Finding the biaxial strain in the (100) plane at which GaInS3 (C2/m) reached a chosen strain normal to the plane

I wanted to know at which biaxial strain in the (100) plane the strain normal to the plane of GaInS3 (C2/m) would come to 6.165 %, within 0.500 %. This was worked out with PBE calculations in VASP 6.6.1. For this question, the available settings were -2, -1, +1 and +2 %, and each run used one of these values.

The first run, at +1 %, gave -1.679 %.

At this point the value was too low. From physics, a crystal that is stretched in a plane usually gets thinner across it. Following this, -2 % was run next and gave 6.047 %. This result was close enough to the target of 6.165 %, and the search was stopped after two runs.